CuSn4 (Ccce): finding the biaxial strain in the (001) plane that gives a chosen in-plane stress

The task is to find the biaxial strain in the (001) plane that gives CuSn4 (Ccce) an in-plane stress of -0.971 GPa, to within 0.200 GPa. The in-plane stress is calculated with PBE in VASP 6.6.1. Calculations can be run only at the settings -2, -1, +1 and +2 %.

At +1 %, the calculation yields 0.923 GPa. The current value is too high. Since more stretching needs more tensile stress, the setting should move accordingly. The next run uses -2 %. Its value is -1.864 GPa.

By a linear estimate, the target lies at about -1.0 %. The closest setting we can use is -1 %, which gives -1.026 GPa. The tolerance is satisfied. The search therefore ends.